Calculations with PBE in the unnamed plane-wave code serve to establish the biaxial strain in the (001) plane at which WSnS4 (Imma) attains a density of 4.956 g/cm³, within 0.007 g/cm³. The available runs are restricted to the settings 0, +0.5, +1 and +1.5 %.

The search starts at 0 %, where the result is 5.009 g/cm³. The last value was too high. Because stretching a crystal usually lowers its density, the search continued at +0.5 %, where the value is 4.975 g/cm³. From the last two runs, a linear estimate puts the target at approximately +0.78 %. The next run is therefore at +1 %, the nearest setting available, and gives 4.942 g/cm³. The results for +0.5 % and +1 % enclose the target of 4.956 g/cm³, but both miss it by more than the tolerance, and no other setting lies between them. The best available result is 4.942 g/cm³, for +1 %. A linear estimate puts the target at about +0.79 %.

A record of all runs, in the sequence performed, is given in the table below.

| strain (%) | density (g/cm³) |
|---|---|
| 0 | 5.009 |
| 0.5 | 4.975 |
| 1 | 4.942 |